I want the biaxial strain in the (11-20) plane that brings the density of GaB5N6 (P-62m) to 3.132 g/cm³, within 0.006 g/cm³, and I find it through r2SCAN+D3(BJ) calculations in VASP. Calculations can be run at -2.4, -1.6, -0.8 and 0 %, but not at values in between or beyond these.

My first run is at 0 % and gives 3.007 g/cm³. The value so far is too low. Since stretching a crystal usually lowers its density, I moved to -1.6 %, which gave 3.090 g/cm³. A linear estimate from the last two runs puts the target near -2.41 %, so I run at -2.4 %, the closest setting available. It gives 3.133 g/cm³. The search is complete after three runs, as the result falls within the tolerance.